Here the search runs over 12 crystals of three elements: the aim is a volume per atom of 8.770 Å³, within 0.700 Å³, and each candidate is calculated on its own with MACE-MPA-0 in MACE 0.3.16.

The mean atomic mass of each candidate is already known, and is listed below.

```
candidate           mean atomic mass (u)
ZnGeO3 (R-3)                       37.20
CrBO3 (R-3c)                       22.16
Sc2InN3 (Pmmm)                     41.13
LiLa5Si4 (Amm2)                    81.38
TiInO3 (R3c)                       42.14
MgZn2Ag (Heusler)                  65.73
ZnPt6Si (P4/mmm)                  157.99
AgSbTe2 (P4_2/mmc)                121.21
PdPtS2 (Pmmm)                      91.41
Cd2HgS3 (P6_3mc)                   86.93
GaAl3N4 (P-43m)                    25.84
Ir4SiGe3 (Cm)                     126.86
```

For crystals of three elements, past results indicate that the mean atomic mass and the volume per atom tend to rise together. A higher mean atomic mass therefore points to a larger volume per atom, which informs the next choice.

Beginning with ZnGeO3, we obtain a volume per atom of 10.335 Å³. Too high, so we turn to a lower mean atomic mass, choosing GaAl3N4 (25.84 u), which gives 10.911 Å³. GaAl3N4 goes the wrong way, which shows that the mean atomic mass alone does not decide the outcome. The search continues. To bring the value down, the next choice has a lower mean atomic mass: CrBO3, at 22.16 u, giving 9.008 Å³. With that result, the search has found its crystal, after three runs.